Which of 9 crystals that contain sulfur has a maximum zone-centre phonon frequency without LO shift of 493.24 cm⁻¹, within 10.00 cm⁻¹? We calculate the maximum zone-centre phonon frequency without LO shift for one candidate at a time, with PBE in CP2K.

The mean nearest-neighbour distance of every candidate is known from earlier calculations. Here they are.

| candidate | structure | mean nearest-neighbour distance (Å) |
|---|---|---|
| ReMoS6 | P4/m | 2.2183 |
| PdS | P4_2/mmc | 2.3566 |
| TaAsS4 | Cmmm | 2.4526 |
| Hg5Se3S2 | I-4m2 | 2.6539 |
| ScPS4 | I-4 | 2.1378 |
| CdHgTeS | Pmm2 | 2.7078 |
| AsPS4 | I-4 | 2.1418 |
| In2TeS | Ima2 | 2.8427 |
| HfMoS5 | I4mm | 2.2923 |

We choose the next candidate with a rule from earlier results. For crystals that contain sulfur, the maximum zone-centre phonon frequency without LO shift is mostly lower when the mean nearest-neighbour distance is larger.

First we calculate PdS. Its maximum zone-centre phonon frequency without LO shift is 392.98 cm⁻¹.

The result is too low. A crystal with a smaller mean nearest-neighbour distance should help. We choose ScPS4, at 2.1378 Å, and get 515.58 cm⁻¹.

A linear estimate through the two most recent results gives a mean nearest-neighbour distance of about 2.1777 Å. Of the candidates still available, AsPS4 lies nearest at 2.1418 Å, and its result is 489.83 cm⁻¹.

This crystal meets the target of 493.24 cm⁻¹. The search ends after three runs.